## Setting the Fermi velocity of GaInSbAs (C2/m) by varying the pressure

The pressure at which the Fermi velocity of GaInSbAs (C2/m) reaches 10.79 ×10⁵ m/s, within 0.03 ×10⁵ m/s, is sought by calculations with PBEsol in Quantum ESPRESSO. No settings other than 0, 2, 4 and 6 GPa were considered in the runs.

The first calculation, at 0 GPa, results in 10.39 ×10⁵ m/s.

A value that is too low was obtained in the first run, which used the extreme setting. Only one side is therefore left, and 4 GPa is run next, giving 10.78 ×10⁵ m/s.

The target is thus met within the tolerance after two runs.